For Ta2ZnO6 (P4_2/mnm), the question is which thickness of a film with (001) faces brings the ionisation energy to 7.541 eV within 0.030 eV. Calculations with r2SCAN in VASP were used to find out. Only a fixed set of settings was available for the calculations, namely 4.6, 9.2, 13.7 and 18.3 Å, so the answer has to be one of these.

Starting at 13.7 Å gives a value of 7.669 eV. The result is too high, and a second point is needed to know which way to go. At 9.2 Å the value is 8.063 eV. The value moved away from the target, so 18.3 Å, on the opposite side, was tried next and gives 7.521 eV. This is close enough to 7.541 eV to meet the tolerance, and so the search ended.